## Density of MoS2 (R3m) as a function of strain along [1-100] under uniaxial stress

Goal: the strain along [1-100] under uniaxial stress where MoS2 (R3m)'s density comes to 4.92 g/cm³, within 0.01 g/cm³. Calculations are done with PET-MAD-S 1.6+D3(BJ) in UPET. The available settings are -2, -1, 0, +1 and +2 %, and no others.

At 0 %, the first run gives 4.98 g/cm³. The current value is too high. Physics tells us that stretching a crystal usually lowers its density. This points to +1 %, which gives 4.95 g/cm³. The last two runs give a straight line. It reaches the target at about +2.0 %. We run at +2 %, the nearest setting, and get 4.92 g/cm³. This meets the target 4.92 g/cm³. No further runs are needed.